# Which of the crystals of space group Imm2 meets the maximum zone-centre phonon frequency without LO shift target

The question is which of 13 crystals of space group Imm2 reaches a maximum zone-centre phonon frequency without LO shift of 236.88 cm⁻¹, within 20.00 cm⁻¹. Candidates are calculated one after another using PET-OMat-S in UPET 0.3.1.

Volume per atom of each candidate, from earlier calculations:

\begin{tabular}{lr}
\hline
candidate & volume per atom (Å³) \\
\hline
ZrHf3N4 & 11.8 \\
NbVN2 & 9.9 \\
TiNbWN3 & 10.3 \\
AlGa2Sb2As & 27.8 \\
NbSi2Ge2C & 17.9 \\
Ga2InSb2As & 29.8 \\
LaSmNi2Rh2 & 17.4 \\
Zn4CdTe4Se & 29.6 \\
AlGaInAs3 & 25.5 \\
TiNbMoN3 & 10.3 \\
MgSn2Pb2Se5 & 27.5 \\
TaNbVC3 & 10.7 \\
Mg5TeSe3S & 27.5 \\
\hline
\end{tabular}

In crystals of space group Imm2, volume per atom is a useful guide, since earlier results mostly pair a larger volume per atom with a lower maximum zone-centre phonon frequency without LO shift.

Starting with AlGa2Sb2As: 311.75 cm⁻¹.

Since the value is too high, Ga2InSb2As is tried next for its larger volume per atom of 29.8 Å³. It gives 232.49 cm⁻¹.

Close enough to 236.88 cm⁻¹, so this crystal is the one looked for.